Here the target is a band gap of 3.06 eV, within 0.08 eV. There are 10 crystals of two elements to choose from. We work through them one at a time with B3LYP in the unnamed code.

The known values of mean atomic mass for the candidates are as follows.

\begin{tabular}{lrr}
\hline
candidate & structure & mean atomic mass (u) \\
\hline
LiI & rock salt & 66.92 \\
Na2S & antifluorite & 26.01 \\
Na2Te & antifluorite & 57.86 \\
YN & zinc blende & 51.46 \\
NiF2 & rutile & 32.23 \\
K2S & antifluorite & 36.75 \\
TeO2 & P2\_12\_12\_1 & 53.20 \\
HgF2 & fluorite & 79.53 \\
K2Te & antifluorite & 68.60 \\
TaO & P6/mmm & 98.47 \\
\hline
\end{tabular}

Among crystals of two elements, a higher mean atomic mass mostly goes with a smaller band gap. We use this to choose the next candidate.

First up is TaO, with a result of 0.00 eV.

The result is below the target. We move to TeO2, with a lower mean atomic mass of 53.20 u. Its result is 4.53 eV.

The last two results, joined by a straight line, point to a mean atomic mass of roughly 67.89 u. Next: K2Te (68.60 u), result 3.22 eV.

The result is above the target. We move to HgF2, with a higher mean atomic mass of 79.53 u. Its result is 3.08 eV.

This crystal meets the target of 3.06 eV. The search is complete.